This search asks which biaxial strain in the (0001) plane gives AlInO3 (R3m) a strain normal to the plane of 0.8 %, with a tolerance of 0.2 %. The answer comes from a series of calculations with MACE-MPA-0 in MACE. Only -2.4, -1.2, +1.2 and +2.4 % are available as settings for the runs, and any answer must be chosen from among them.

Our first calculation, at +2.4 %, yields -1.9 %. Because the current value is too low, we need to push it the other way. Here a basic physical fact helps: a crystal that is stretched in a plane usually gets thinner across it. Following it, we choose +1.2 % and obtain -0.9 %. A straight line through the last two runs reaches the target at about -0.8 %. The nearest setting available is -1.2 %, and it gives 0.9 %. The result lies within the tolerance, which means the search is finished. Reaching 0.8 % took three runs.